Question: which of 11 crystals of two elements has a density of 4.81 g/cm³, within 0.10 g/cm³? The density is calculated with Stillinger-Weber in LAMMPS, one candidate at a time.

For all candidates, the mean atomic mass is already available:

```
candidate	mean atomic mass (u)
CdSe (P6_222)	95.69
CdSe (zinc blende)	95.69
CdSe (R3m)	95.69
CdS (zinc blende)	72.23
ZnSe (P3m1)	72.18
HgS (R3m)	116.33
HgS (wurtzite)	116.33
CdTe (zinc blende)	120.00
ZnTe (wurtzite)	96.49
CdS (R3m)	72.23
CdTe (R3m)	120.00
```

For crystals of two elements, a higher mean atomic mass has mostly gone with a higher density in earlier results, and the choice follows this. First candidate: CdSe (R3m), with 5.74 g/cm³. To lower the result, the next crystal has a lower mean atomic mass: CdS (zinc blende), 72.23 u, giving 4.83 g/cm³. The search is over: this is the crystal sought. Total: two runs.